The question was at which share of Te replaced by S the band gap of Al2TeSe (single layer) reaches 1.96 eV, to within 0.02 eV. I've tried to answer it with PBEsol calculations in GPAW. We can run at 0, 33.3, 66.7 and 100 %, but not at anything in between or beyond those.

I started at 33.3 %, which gave 1.91 eV. Too low, then, though from one point there's no telling which way to go. I therefore did a second run at 100 %, which came out at 1.99 eV. A linear estimate from the last two points puts the target at roughly 75 %, so the next run was at 66.7 %, the closest available setting, giving 1.95 eV. That falls within the tolerance, so no further runs were needed.